Task: among 16 crystals of space group Pm that contain nitrogen, find one whose density is 4.0 g/cm³, within 0.1 g/cm³. The density comes from PBE calculations in CP2K 2026.2, done one at a time.

The mean atomic mass is already known for every candidate:

```
candidate,mean atomic mass (u)
GaIn3N4,58.8
Ga3In4BN8,49.5
Ga5InAs4N2,65.9
Si2Ge3SnN8,36.1
Ti4Nb2C3N3,37.9
ZrHf3C2N2,84.8
AlGaSbN,58.1
Ti4Ru2C3N3,39.3
Zr3Si3N8,33.6
ZnAl2SiN4,25.4
ScAl2InN4,33.7
Ge2SiN4,32.8
YSc4Al3N8,28.9
SiGe5N8,35.9
Hf3Ge3N8,61.8
Zn6WTeN8,51.0
```

Previous results for crystals of space group Pm that contain nitrogen suggest a link: a higher mean atomic mass mostly comes with a higher density. The choice of candidates follows this.

First comes Ge2SiN4, with a density of 4.5 g/cm³. That is too high, so the next candidate has a lower mean atomic mass: YSc4Al3N8, with 28.9 u. It gives 4.4 g/cm³. Too high. The search moves to a lower mean atomic mass and takes ZnAl2SiN4 (25.4 u). Its result is 4.0 g/cm³. That settles it: this is the crystal that was looked for.